**Screening crystals of space group P3m1 for a chosen maximum zone-centre phonon frequency without LO shift**

Target: a maximum zone-centre phonon frequency without LO shift of 382 cm⁻¹ (tolerance 10 cm⁻¹) among 14 crystals of space group P3m1. I run PET-OMAD-S+D3(BJ) in UPET 0.3.1 on one candidate after another. The mean atomic mass of each candidate, known before the search:

```
candidate	mean atomic mass (u)
Na2Al2Se3S	46.11
Sc2Al3GaN6	27.05
MgZn5Te3Se3	80.91
Cd6TeSe3S2	91.92
InAlSb2	96.33
Ga2InP3	57.86
ScGaAs2	66.13
Al2Ga5InS8	48.37
ZnCdSe2	83.93
ScInN2	46.95
Zn2IN	67.92
ScGaP2	44.16
Mg3Te2S	60.03
ScGaSb2	89.55
```

I go by a trend from earlier results for crystals of space group P3m1: the ones with a higher mean atomic mass mostly have a lower maximum zone-centre phonon frequency without LO shift.

The first crystal I calculate is Al2Ga5InS8, with a maximum zone-centre phonon frequency without LO shift of 451 cm⁻¹. Since the value is too high, I pick Ga2InP3, whose mean atomic mass is higher at 57.86 u. Result: 376 cm⁻¹. It matches 382 cm⁻¹ within the tolerance, so this is the crystal I wanted.